## Determining the biaxial strain in the (001) plane needed for a given in-plane stress of TiCrCN (Cm)

Our question concerns TiCrCN (Cm): for which biaxial strain in the (001) plane is its in-plane stress equal to 6.93 GPa, within a tolerance of 1.00 GPa? We answer it by calculation, using Quantum ESPRESSO with PBEsol. The calculations can be carried out only at the following settings: -2.4, -1.2, +1.2 and +2.4 %.

At +2.4 %, the calculated value is 13.48 GPa.
The value so far is too high. We know that more stretching needs more tensile stress, so the next setting to try is +1.2 %. It gives 7.02 GPa.
With this result the target is met within the tolerance. In total the search required two runs.